**Finding the right biaxial strain in the (0001) plane for the density of Na3SbSeS3 (R3m)**

The question was at which biaxial strain in the (0001) plane the density of Na3SbSeS3 (R3m) reaches 3.188 g/cm³, to within 0.004 g/cm³. I've tried to answer it with r2SCAN calculations in the unnamed plane-wave code. I should mention that I'm limited to -2.25, -1.5, -0.75 and 0 %, and runs at any other setting aren't possible.

I started at 0 %, which gave 3.159 g/cm³. Because stretching a crystal usually lowers its density, a value that is too low tells you which side of the range to search. I therefore went to -0.75 % and got 3.187 g/cm³. That falls within the tolerance, so no further runs were needed.